# Selecting from tungsten-doped crystals that contain silicon by substitution energy

The goal is a substitution energy of 1.6 eV, within 0.1 eV. We test 9 tungsten-doped crystals that contain silicon one by one, using PBEsol in the unnamed code. The table lists the distance to the site's neighbours of each candidate, taken from earlier calculations.

```
candidate	crystal structure	defect	mean distance to neighbours (Å)
Ti2MoSi2	P4/mbm	W-doped, cell of 30 atoms	2.5548
Hf2TiVSi4	Pm	W-doped, cell of 32 atoms	2.6511
MoSi2	I4/mmm	W-doped, cell of 27 atoms	2.6059
TiCo2NiSi5	Imm2	W-doped, cell of 36 atoms	2.5750
HfTi3Si4	Pm	W-doped, cell of 32 atoms	2.6191
TiTaSi4	Amm2	W-doped, cell of 30 atoms	2.6444
ZrCo2Si2	I4/mmm	W-doped, cell of 25 atoms	2.9175
BaSi2	CdI2 type	W-doped, cell of 27 atoms	2.7200
CoSi	P2_13	W-doped, cell of 32 atoms	2.5996
```

Among tungsten-doped crystals that contain silicon, those with a larger distance to the site's neighbours mostly have a higher substitution energy, according to earlier results. The search uses this trend. The search begins with W-doped BaSi2, which gives 4.0 eV. This is too high, so a crystal with a smaller distance to the site's neighbours is next: W-doped Ti2MoSi2, with 2.5548 Å. It gives 0.2 eV. The last two results suggest, by a linear estimate, a distance to the site's neighbours of about 2.6157 Å. W-doped HfTi3Si4 is closest among those left, at 2.6191 Å. It yields 1.6 eV. This crystal is the one sought, and the search stops.